**A search among crystals of space group P-6m2 for a target density**

Calculations with PW91 in VASP 6.6.1 are used to find, among 12 crystals of space group P-6m2, a crystal with a density of 7.8 g/cm³, within 0.3 g/cm³. The candidates are treated one at a time. The following table lists the known mean atomic mass of each candidate.

| candidate | mean atomic mass (u) |
|---|---|
| ZrHfN2 | 74 |
| AlGaIn2Se6 | 80 |
| Ni4SiGe | 56 |
| MgCo4Ge | 55 |
| Na2NbZnO4 | 34 |
| YHSe | 56 |
| Zr2TaSbN4 | 68 |
| Mn6AuIr | 90 |
| Na2TaZnO4 | 45 |
| MgAu4Ge | 147 |
| Na2VZnO4 | 28 |
| Na2MnZnO4 | 29 |

Among crystals of space group P-6m2, a higher mean atomic mass has generally been found to accompany a higher density in earlier results. The selection of candidates is guided accordingly.

The calculation for Na2TaZnO4, taken first, gives 5.2 g/cm³. Since the result falls short of the target, the next candidate is chosen with a higher mean atomic mass. This is Zr2TaSbN4, with a mean atomic mass of 68 u, and its calculation yields 8.5 g/cm³. This value is too high, so a crystal with a lower mean atomic mass is considered next: Ni4SiGe, whose mean atomic mass is 56 u. It gives 8.0 g/cm³. The deviation from the target lies within the tolerance. This crystal is accordingly the one sought, found after three runs.